## Finding a wanted formation energy among crystals of space group R3 that contain carbon

The task is to identify, from 9 crystals of space group R3 that contain carbon, a crystal whose formation energy equals 0.331 eV/atom within 0.030 eV/atom. I proceed candidate by candidate, calculating the formation energy with r2SCAN in GPAW.

The following table shows the mean atomic mass for each candidate, known in advance.

| candidate | mean atomic mass (u) |
|---|---|
| Zr6CN3 | 60 |
| NbV3W2C3 | 72 |
| Si5Ge2PbC4 | 45 |
| Ru4Si3C | 63 |
| Nb2V3WC3 | 62 |
| Ge7C5 | 47 |
| ZrSi5Ge2C4 | 35 |
| Si7C | 26 |
| Si5Ge2SnC4 | 38 |

In earlier results for crystals of space group R3 that contain carbon, the mean atomic mass and the formation energy have mostly moved in opposite directions, a higher mean atomic mass going with a lower formation energy. I follow this trend in picking the next candidate.

The first candidate is Si5Ge2SnC4, with a formation energy of 0.264 eV/atom. Since the value falls short of the target, the next candidate should have a lower mean atomic mass. I chose ZrSi5Ge2C4 (35 u) and obtained 0.011 eV/atom. With ZrSi5Ge2C4 the value went the wrong way, against the expected tendency. Clearly the mean atomic mass does not settle the matter alone, and the search goes on. As the value is too low, I went on to Si7C, whose mean atomic mass of 26 u is lower. The calculation gives 0.315 eV/atom. With this, I have found the crystal sought. The search took three runs.